## A search among crystals that contain niobium for a chosen elastic constant C11

The task: among 12 crystals that contain niobium, find one with an elastic constant C11 of 368.16 GPa, within 10.00 GPa. Each candidate is calculated in turn with PET-MAD-S 1.6 in UPET 0.3.1.

Earlier calculations give the formation energy of each candidate. The table lists them.

```
candidate	structure	formation energy (eV/atom)
HfNbGe2	P4/mmm	-0.395
NbN	WC type	-1.367
NbSi4C5	P3m1	-0.187
Ta2NbN3	P-6	-1.298
Nb5MoAs3C3	P3m1	-0.498
TaNbP2	P4/mmm	-0.549
NbWSi2Ge2	P4mm	-0.196
TaNbN2	P4/mmm	-1.064
Nb2RuMo	P4/mmm	-0.261
Nb3Mo	Fm-3m	-0.033
NbCu	P4/nmm	0.095
TiTaNbC3	P3m1	-0.856
```

We can use a trend here. Earlier results for crystals that contain niobium show that the elastic constant C11 is mostly lower where the formation energy is higher. This points to the next candidate.

The first candidate is TaNbP2. Its elastic constant C11 comes out at 207.84 GPa.

Too low. We move to a lower formation energy and pick Ta2NbN3 (-1.298 eV/atom). The result is 475.20 GPa.

Linear estimate: formation energy near -0.998 eV/atom. Of the remaining crystals, TaNbN2 is closest (-1.064 eV/atom). The calculation gives 373.00 GPa.

With 373.00 GPa, TaNbN2 meets the target. In total, three runs were made.